We looked for a crystal with a mean nearest-neighbour distance of 2.551 Å, give or take 0.030 Å, among 8 crystals of space group Fddd. Candidates were calculated one by one with LDA in Quantum ESPRESSO. The table below gives the known mean atomic mass of each candidate.

| candidate | mean atomic mass (u) |
|---|---|
| MoSi2 | 50.7 |
| Na2SO4 | 20.3 |
| TiSi2 | 34.7 |
| HfSi2 | 78.2 |
| Na2SeO4 | 27.0 |
| Al2Ru | 51.7 |
| VSi2 | 35.7 |
| ZrSi2 | 49.1 |

In earlier results for crystals of space group Fddd, the ones with a higher mean atomic mass have mostly had a larger mean nearest-neighbour distance too. We use this to pick the next candidate.

First up is HfSi2. Its mean nearest-neighbour distance comes out at 2.598 Å. Too high. We move to a lower mean atomic mass and try Al2Ru (51.7 u), which gives 2.546 Å. This is the crystal the search was after, found after two runs.